**Searching crystals of three elements for a set Young's modulus**

We searched 16 crystals of three elements for a Young's modulus of 44.7 GPa within 10.0 GPa, running MACE-MPA-0 in MACE on one candidate at a time.

The table below lists the volume per atom of each candidate from earlier calculations.

| candidate | structure | volume per atom (Å³) |
|---|---|---|
| Zr3MoSi4 | Pm | 16.8 |
| TiVB2 | P4/mmm | 10.7 |
| Al2CoRh | Imm2 | 12.6 |
| Li2VSe2 | P-4m2 | 21.4 |
| NbWSi2 | Pmc2_1 | 14.8 |
| Co2IrSi6 | Immm | 13.8 |
| Si2GeC3 | P3m1 | 11.1 |
| Al3AsN2 | Cmc2_1 | 13.7 |
| NaMg14Ta | P-6m2 | 22.5 |
| Cs3CuF5 | P4/mbm | 23.8 |
| CrFeRh2 | Pmmm | 13.2 |
| TaIr2Mo | P4/mmm | 15.5 |
| SnSiO4 | P-42_1m | 10.2 |
| Mg3InB | Pm-3m | 19.4 |
| Ni4Sb3S5 | R3 | 17.1 |
| MgPdF4 | Cmmm | 13.0 |

Earlier results for crystals of three elements showed that those with a larger volume per atom mostly had a lower Young's modulus, and this guided the choice.

The first candidate was Al3AsN2, with a Young's modulus of 153.1 GPa.

The result was above the target, so Ni4Sb3S5 came next, at a larger volume per atom of 17.1 Å³. It gave 117.0 GPa.

To bring the value down, we picked Mg3InB, with a larger volume per atom of 19.4 Å³, and obtained 54.2 GPa.

This crystal was the one sought, which ended the search.